Target refractive index in crystals that contain gallium: a candidate search

For 13 crystals that contain gallium, the aim is to find one with a refractive index of 3.16 (tolerance 0.05). The refractive index was obtained one candidate at a time, using PBEsol in the unnamed plane-wave code.

From earlier calculations, minimum direct gap is available for every candidate and is given in the table below.

\begin{tabular}{lr}
\hline
candidate & minimum direct gap (eV) \\
\hline
Al3Ga2As5 (C2) & 1.318 \\
Al2GaAsP2 (Imm2) & 1.524 \\
Ga2S3 (Cc) & 1.759 \\
GaCuO2 (P6\_3/mmc) & 1.659 \\
YGaCO (P6\_3mc) & 2.591 \\
NaGaSnS4 (I-4) & 2.390 \\
GaP (zinc blende) & 1.797 \\
Ga2O3 (C2/m) & 2.241 \\
AlGa5P6 (C222) & 1.501 \\
Al2GaB3N6 (P3m1) & 3.580 \\
ScGaIn2O6 (P-6m2) & 2.003 \\
Al4GaAs5 (I-4) & 1.610 \\
Cs2LiGaH4F2 (C2/m) & 2.387 \\
\hline
\end{tabular}

The choice was guided by a trend seen in earlier results for crystals that contain gallium: a larger minimum direct gap mostly comes with a lower refractive index.

GaCuO2 was calculated first and gives 2.46.

As the result is below the target, AlGa5P6 was chosen next for its smaller minimum direct gap (1.501 eV). This gives 3.20.

The result lies within tolerance, so this is the crystal being searched for.